Which of 12 crystals with the cubic perovskite structure has a transverse speed of sound of 1.94 km/s, within 0.10 km/s? The transverse speed of sound is calculated with SevenNet-l3i5 in SevenNet, one candidate at a time. The mean atomic mass of each candidate is already known and is listed below.

| candidate | mean atomic mass (u) |
|---|---|
| NaMgF3 | 20.86 |
| LaFeSe3 | 86.33 |
| KMgF3 | 24.08 |
| YAlO3 | 32.78 |
| BaRuO3 | 57.28 |
| GeSnO3 | 47.87 |
| KPbF3 | 60.66 |
| ZrGeO3 | 42.37 |
| ScInO3 | 41.55 |
| LaAlO3 | 42.78 |
| SrZrO3 | 45.37 |
| ScAlO3 | 23.99 |

Since earlier results for crystals with the cubic perovskite structure show that those with a higher mean atomic mass mostly have a lower transverse speed of sound, the mean atomic mass of each candidate offered a guide to where its transverse speed of sound would lie.

LaAlO3 is calculated first. Its transverse speed of sound is 4.20 km/s. This is above the target, and LaFeSe3 is chosen next for its higher mean atomic mass of 86.33 u. It yields 1.75 km/s. This is below the target, and KPbF3 is chosen next for its lower mean atomic mass of 60.66 u. It yields 1.91 km/s. The crystal therefore meets the condition, and no further candidates need to be checked.